At what biaxial strain in the (100) plane does the band gap of W2Mo2TeSe7 (Pm) reach 1.38 eV, within 0.01 eV? Calculations with HSE06@PBE in GPAW answer this. Structures were relaxed beforehand with rev-vdW-DF2. Runs are available only at -1.5, -0.75, 0, +0.75 and +1.5 %.

The first calculation is done at 0 %. It gives 1.31 eV.

This falls short of the target. To learn which way the value moves, the next run is at +1.5 %. The result is 1.23 eV.

The last two points, joined by a straight line, meet the target at about -1.31 %. The closest setting on offer is -1.5 %. There the value is 1.39 eV.

The result meets the target within the tolerance. No further runs are needed.